Matching a wanted electron affinity within a set of films that contain germanium

Using revTPSS in VASP, we calculate the electron affinity of 11 films that contain germanium one by one until a value of 3.53 eV, within 0.10 eV, turns up. The crystal structures had been relaxed with PBEsol before these calculations.

Earlier calculations give the following values of band gap for the candidates:

```
candidate          crystal structure                    film  band gap (eV)
Sc2GeTe2Se2(100)                Imm2                   8.4 Å            0.4
GePbSeS(100)                  Pmn2_1                   6.1 Å            0.5
GeSnO4(100)                        –  10 Å, O at the surface            0.8
SiGeO4(110)                   C222_1                   5.0 Å            4.6
SiGe(110)                zinc blende         9.8 Å, H-capped            1.0
Ge5Te2Se2S(010)                   Cm                   4.0 Å            1.0
GeSn2Te2Se(11-20)               P3m1                   4.3 Å            0.9
Ge2TeS(11-20)                    R3m                   6.0 Å            0.5
GeO2(001)                     rutile                   7.2 Å            0.8
GeC(10-10)                  wurtzite        14.0 Å, H-capped            2.4
Si2GeN4(010)                  P2_1/m                   4.5 Å            0.9
```

The choice is guided by earlier results for films that contain germanium, where a larger band gap mostly went along with a smaller electron affinity.

Candidate one: GeSn2Te2Se(11-20). Result: 3.77 eV. The last value is too high. A larger band gap points to SiGe(110), at 1.0 eV, which gives 3.54 eV. The value is within the tolerance, so the search ends with this crystal after two runs.